Among 13 crystals that contain aluminium, we looked for a band gap of 3.9 eV, within 0.2 eV. The band gap was computed with PBEsol+SOC in GPAW 26.7.0 for one candidate at a time. All structures were first relaxed with PBE.

The mean atomic mass of each candidate is known and given in the table.

```
candidate          mean atomic mass (u)
AlSb (wurtzite)                   74.37
AlB2SbP2 (P3m1)                   38.72
AlP (wurtzite)                    28.98
GaAlN2 (P3m1)                     31.18
KAlF4 (I-4m2)                     23.68
AlBN2 (P3m1)                      16.45
Al2GaInP4 (P-42m)                 45.30
InAlSb2 (R3m)                     96.33
Sc3AlN4 (Cmmm)                    27.23
AlAs (wurtzite)                   50.95
Al2Cu3Ag3 (R-3m)                  71.03
AlN (wurtzite)                    20.49
Al3Pt2 (P-3m1)                    94.22
```

Earlier results for crystals that contain aluminium show that those with a higher mean atomic mass mostly have a smaller band gap. We used this to guide the choice.

For AlB2SbP2, the first candidate, the band gap is 0.4 eV. The value is too low. The next candidate, AlBN2, has a lower mean atomic mass of 16.45 u and gives 3.8 eV. Its value matches 3.9 eV within the tolerance, so this crystal is the one we looked for.